Screening films that contain gallium for a prescribed ionisation energy

The question to be answered is which of 8 films that contain gallium has an ionisation energy of 5.638 eV, within 0.030 eV. The ionisation energy is calculated for one candidate at a time with HSEsol in the unnamed code. The crystal structures had been relaxed with PBE before these calculations were made.

The following values of the band gap are available from earlier calculations.

| candidate | crystal structure | film | band gap (eV) |
|---|---|---|---|
| AlGa2In2As5(11-20) | R3m | 8.4 Å | 1.67 |
| Li5Ga5Te8Se2(11-20) | – | 11 Å, Se at the surface | 1.43 |
| GaInAs2(11-20) | R3m | 4.2 Å | 2.17 |
| GaIn2Sb2As(010) | Cm | 9.0 Å | 1.34 |
| Li5Ga5Te8S2(11-20) | – | 11 Å, S at the surface | 1.48 |
| LiGaTe2(11-20) | – | 11 Å, Te at the surface | 1.35 |
| Ga3SbAs2(11-20) | P3m1 | 10.4 Å | 1.24 |
| Al2Ga2InSb5(11-20) | R3m | 8.9 Å | 1.24 |

Among films that contain gallium, a larger band gap has mostly been found to go with a higher ionisation energy. The choice of candidates is guided accordingly. A first calculation is made for Ga3SbAs2(11-20), giving 5.179 eV. This is too low, so a crystal with a larger band gap is taken next: AlGa2In2As5(11-20), whose band gap is 1.67 eV. It gives 5.467 eV. A value below the target calls for a crystal with a larger band gap. The choice falls on GaInAs2(11-20) (2.17 eV), which yields 5.651 eV. The search is concluded here, as this crystal gives the required value.